The aim of this series of runs is to find the biaxial strain in the (001) plane at which the band gap of Si11Ge (Cm) reaches 0.50 eV, within 0.02 eV. Each run is an r2SCAN calculation in VASP. Calculations in this data set can be run only at -2.4, -1.6, -0.8 and 0 %, and no intermediate settings are available.

The initial run is made at -1.6 % and gives 0.40 eV. Because the value falls short of the target and the right direction cannot be told from a single run, a second run is placed at -0.8 %, with the result 0.51 eV.

As this lies within the tolerance of the target, the search ended at this point. By interpolation between the calculated points, the value would be exactly 0.50 eV at about -0.873 %.